Among 9 crystals that contain zinc, one with a band gap within 0.1 eV of 0.6 eV is sought. Calculations with optB88-vdW+U in VASP 6.6.1 are run for one candidate at a time. Listed below is the mean nearest-neighbour distance of the candidates, as found in earlier calculations.

| candidate | structure | mean nearest-neighbour distance (Å) |
|---|---|---|
| Zn2Hg2Te2SeS | P3m1 | 2.53 |
| Zn3CdSeS3 | P3m1 | 2.37 |
| Zn2Pb2Te2SeS | P3m1 | 2.60 |
| MgZn3SeS3 | P3m1 | 2.36 |
| Zn3HgSeS3 | P3m1 | 2.37 |
| InGaZnO4 | Imma | 2.01 |
| Zn2Cd2Te2SeS | P3m1 | 2.52 |
| Zn2Be2Te2SeS | P3m1 | 2.38 |
| Zn3TeS2 | P3m1 | 2.38 |

For crystals that contain zinc, earlier results suggest that the band gap is mostly smaller where the mean nearest-neighbour distance is larger. Candidates are chosen with this in mind.

Starting with MgZn3SeS3, the calculation gives 2.0 eV. Since the value is above the target, a candidate with a larger mean nearest-neighbour distance is chosen: Zn2Pb2Te2SeS, at 2.60 Å. Its result is 0.6 eV. With this result, the search has found its crystal.